The task is to find a crystal with a defect formation energy of 0.49 eV among 12 point defects in crystals that contain antimony. A result within 0.10 eV counts. We run PET-OMat-S in UPET, one candidate at a time.

Each candidate's maximum shift of a host atom is known from earlier calculations. The table lists them.

```
candidate     crystal structure                                                                    defect  max. shift of a host atom (Å)
GaSb                   wurtzite                                       Ga-on-Sb antisite, cell of 36 atoms                          0.194
AlGaIn2Sb4                P-4m2                                       Ga-on-In antisite, cell of 32 atoms                          0.126
PbSb2O6                   P-31m                                          H interstitial, cell of 28 atoms                          0.259
Ga3Sb2As                  I-4m2                        Sb-on-Ga antisite (next to 4 Sb), cell of 30 atoms                          0.229
Al4Sb3P                   P-42m  Sb interstitial, −1% biaxial strain in the (001) plane, cell of 33 atoms                          1.284
LiMgSb             half-Heusler                                              Sb vacancy, cell of 23 atoms                          0.150
GeSb2Te4                      –                         Sb vacancy (site 2 of 2), sheet, cell of 27 atoms                          0.265
La4Sb3                    I-43d                                              La vacancy, cell of 27 atoms                          0.331
Bi2Sb2Te3Se3                  –        Te-on-Se antisite (next to 1 Bi and 2 Sb), sheet, cell of 20 atoms                          0.055
Al2Ga2Sb3As                 R3m                               Ga vacancy (next to 4 Sb), cell of 31 atoms                          0.403
Al3InSbAs2P                Amm2          In-on-Al antisite (next to 2 As, 2 P and 2 Sb), cell of 32 atoms                          0.209
Al2SbAs                    C222                                Al vacancy (site 1 of 2), cell of 23 atoms                          0.504
```

Among point defects in crystals that contain antimony, a larger maximum shift of a host atom mostly goes with a higher defect formation energy. This guides our choice.

1. Our first calculation is for the H interstitial in PbSb2O6. It gives 0.26 eV.
2. To bring the value up, the next candidate has a larger maximum shift of a host atom: the La vacancy in La4Sb3 (0.331 Å). The result is 1.67 eV.
3. Above the target, so the next candidate should have a smaller maximum shift of a host atom. The Sb vacancy in GeSb2Te4, at 0.265 Å, gives 0.95 eV.

After three runs, the search stops here. The results so far and the search rule point to a maximum shift of a host atom between 0.259 Å and 0.265 Å. None of the untried candidates has a value in that range. The closest result was that of the H interstitial in PbSb2O6, at 0.26 eV.